At which share of Hg replaced by Cd does the volume per atom of Hg5Te4S (Imm2) come to 31.78 Å³? The answer is found by calculations with Stillinger-Weber in LAMMPS 22 Jul 2025. A deviation of up to 0.01 Å³ is accepted. Calculations are restricted to the settings 0, 20, 60, 80 and 100 %.

At 60 %, the first run gives 31.83 Å³. The result lies above the target. The direction of change is not yet known. The next run, at 100 %, gives 31.95 Å³. The value moved further from the target. The setting is changed in the other direction, to 20 %. There the value is 31.78 Å³. The result is close enough to the target. The search finishes after three runs.

The table below lists all runs described above, in the order in which they were made.

```
share replaced (%)  volume per atom (Å³)
60                                 31.83
100                                31.95
20                                 31.78
```